We screen 12 crystals of space group P4mm for an elastic constant C11 of 62 GPa, with a tolerance of 8 GPa. Each calculation uses PET-MAD-S 1.6 in UPET and treats a single candidate.

Earlier calculations give the mean nearest-neighbour distance of each candidate, as listed below.

```
candidate    mean nearest-neighbour distance (Å)
NbCuPtRu                                   2.636
Cu2PtRh                                    2.558
Li2PbSbP                                   2.686
BaPd2SbP                                   2.698
La2Pd3IrSi4                                2.606
Zr2Ge2PI                                   2.733
NaSr2CBr                                   2.731
Ag4SbAs                                    2.764
MgV3Cu3Pd                                  2.581
TiTaGe2                                    2.613
YVCu2Si4                                   2.501
Ta2Si3Ge                                   2.665
```

In earlier results for crystals of space group P4mm, a larger mean nearest-neighbour distance usually accompanies a lower elastic constant C11. Candidates are chosen with this in mind.

The search begins with La2Pd3IrSi4. Its elastic constant C11 is 177 GPa.

The value lies above the target, so we move to a larger mean nearest-neighbour distance. NaSr2CBr has 2.731 Å and gives 63 GPa.

The search is complete after two runs, as this crystal meets the target within the tolerance.